### On the choice of strain along [0001] under uniaxial stress for a specified minimum direct gap in BaSrBrN (R3m)

We determine the strain along [0001] under uniaxial stress for which the minimum direct gap of BaSrBrN (R3m) comes to 1.522 eV, within 0.010 eV, by a sequence of calculations with PBEsol in Quantum ESPRESSO. At settings other than -1.2, 0, +1.2 and +2.4 %, no runs could be done.

The calculation at 0 % serves as a starting point and gives 1.504 eV. This value is too low. Since a single run does not indicate in which direction to proceed, a second run is made at +1.2 %. It gives 1.552 eV. No available setting meets the tolerance. The target of 1.522 eV lies between the results for the neighbouring settings 0 % and +1.2 %, of which 0 % comes closer, at 1.504 eV. A straight line through the two results reaches the target near +0.5 %.